We want the pressure that brings the lattice parameter a of NiAg2Sn (Heusler) to 6.1801 Å, with a tolerance of 0.0080 Å. To find it, we run calculations with LDA in CP2K at several settings. For this exercise, a calculation can be done at 0, 3, 6 and 12 GPa, but not in between or beyond these values.

Our first try is at 0 GPa, and it comes out at 6.3359 Å. So far the result is too high. Here it helps that pressure usually shortens the lattice parameters. Following that, we move to 6 GPa, which gives 6.2502 Å. Drawing a straight line through the last two points, we expect the target near 10.9 GPa. We run the closest setting, 12 GPa, and get 6.1803 Å. That is close enough to the target of 6.1801 Å, and we can stop.